Calculations with PBE in the unnamed code were used to find which of 10 crystals that contain arsenic has a transverse speed of sound of 3.434 km/s, within 0.040 km/s. We calculated one candidate at a time.

The mean atomic mass of each candidate is already known and is listed below.

```
candidate           mean atomic mass (u)
Ga3InSb2As2 (Fmm2)                 89.67
CaMg2AsN (C2/m)                    35.52
Li4Zn4As3P (P-43m)                 45.42
In3AsN2 (I-4m2)                    74.57
In3AsP2 (P3m1)                     80.22
CaBe2AsP (C2/m)                    32.80
Ta4As3P (C2)                      122.44
In3AsP2 (I-4m2)                    80.22
Al4SbAs2P (Amm2)                   51.31
Ga2AsP (R3m)                       61.34
```

The search is guided by a trend seen in earlier results for crystals that contain arsenic. In these, a higher mean atomic mass is mostly accompanied by a lower transverse speed of sound.

The first candidate was In3AsN2, with a transverse speed of sound of 2.108 km/s. Since the value was below the target, we chose a crystal with a lower mean atomic mass. The choice was CaMg2AsN, at 35.52 u, which gave 3.025 km/s. The value was too low. The next candidate, CaBe2AsP, has a lower mean atomic mass of 32.80 u, and it gave 4.060 km/s. After three runs, no candidate met the search criterion. The values obtained, together with the selection rule, place the mean atomic mass of the sought crystal between 32.80 u and 35.52 u. No remaining untested crystal has a mean atomic mass in that range. The nearest value, 3.025 km/s, was obtained for CaMg2AsN.